### The band gap of ZnS (P6_3mc) as a function of shear strain between [11-20] and [1-100]: locating a target value

For ZnS (P6_3mc), we look for the shear strain between [11-20] and [1-100] that gives a band gap of 2.09 eV, accepting a deviation of 0.01 eV. The runs are done with the unnamed code at the PBEsol level. The runs can only be carried out at the following settings: 0, +1.5, +3 and +4.5 %.

We begin with 0 %, which yields 2.12 eV. Because the opening run was made at an extreme setting and already gave a value that is too high, the search can only move in one direction. We continue with +3 %, which yields 2.05 eV. The last two runs, joined by a straight line, point to roughly +1.3 %. At +1.5 %, the nearest setting available, the result is 2.09 eV. This lies within the tolerance around the target of 2.09 eV, so the search ends after three runs.